At which pressure does the density of Ba2SrHf3O9 (P4/mmm) come to 8.31 g/cm³ within 0.01 g/cm³? This was determined from a series of PBEsol calculations performed with Quantum ESPRESSO. Runs are available at 0, 1.5, 3, 4.5 and 6 GPa and at no other settings.

A calculation at 0 GPa gives a value of 8.11 g/cm³. The value obtained so far is too low. Since pressure raises the density, the next run was made at 3 GPa, which gives 8.25 g/cm³.

A straight line through the last two runs reaches the target at about 4.3 GPa. The nearest available setting is 4.5 GPa, which gives 8.31 g/cm³. With the target of 8.31 g/cm³ now matched within the tolerance, the search ends after three runs.